This memo tracks a search: for WMoN (R3m), what pressure brings the change in volume per atom to -0.903 % within 0.060 %? Each run uses SevenNet-l3i5 in SevenNet. The settings available for runs are 1.5, 3, 4.5 and 6 GPa, and only those.

Starting point: 4.5 GPa, which gives -1.315 %. Too low so far. One run is not enough to know which way to go, so a second one at 1.5 GPa follows, giving -0.450 %.

The straight line through the two most recent runs hits the target around 3.1 GPa. At 3 GPa, the nearest available setting, we get -0.885 %. That result is within the tolerance, which wraps up the search after three runs.